Adjusting strain along [0001] under uniaxial stress to reach a target volume per atom for CoAg (R-3m)

Using VASP with PBEsol, we determined which strain along [0001] under uniaxial stress brings the volume per atom of CoAg (R-3m) to 13.81 Å³, allowing a deviation of 0.01 Å³. Runs are available at 0, +0.75, +1.5 and +2.25 % and at no other settings.

A calculation at 0 % gives a value of 13.71 Å³. Because stretching a crystal usually gives it more volume, a result that is too low points towards +0.75 %. The calculation at that setting gives 13.77 Å³. A straight line through the last two runs reaches the target at about +1.25 %. The nearest available setting is +1.5 %, which gives 13.83 Å³. Settings +0.75 % and +1.5 % are adjacent among those available, and the target of 13.81 Å³ lies between their results, yet neither result falls within the tolerance. The closer of the two is +1.5 %, with 13.83 Å³. A linear interpolation between the two results reaches the target at about +1.25 %.

The table below lists all the calculations described above in the order in which they were carried out.

```
strain (%)	volume per atom (Å³)
0	13.71
0.75	13.77
1.5	13.83
```